Which of 10 crystals of space group P-4m2 that contain arsenic comes to a density of 4.0 g/cm³, within 0.1 g/cm³, was determined through successive PET-OMat-S+D3(BJ) calculations in UPET, one candidate per run. The following table lists the candidates with their previously known mean atomic masses.

| candidate | mean atomic mass (u) |
|---|---|
| Al2SbAs | 62.66 |
| In2AsP | 83.88 |
| In2SbAs | 106.58 |
| Ga3InAs4 | 77.96 |
| Al7GaAs8 | 53.62 |
| Ga2AsN | 57.09 |
| GaInAs2 | 83.60 |
| Ga2AsP | 61.34 |
| Al2AsP | 39.96 |
| Al4AsP3 | 34.47 |

In earlier results for crystals of space group P-4m2 that contain arsenic, the mean atomic mass and the density mostly rise together, and this relation guided which candidate came next. The search begins with Al4AsP3, which gives 2.7 g/cm³. Since the value falls short of the target, the next candidate is Ga2AsP, whose mean atomic mass is higher at 61.34 u. Its result is 4.7 g/cm³. A straight line through the last two results puts the target at a mean atomic mass of about 51.94 u. Of the remaining candidates, Al7GaAs8 comes closest with 53.62 u, and it gives 3.9 g/cm³. This crystal is therefore the one that was sought, and the search ended there.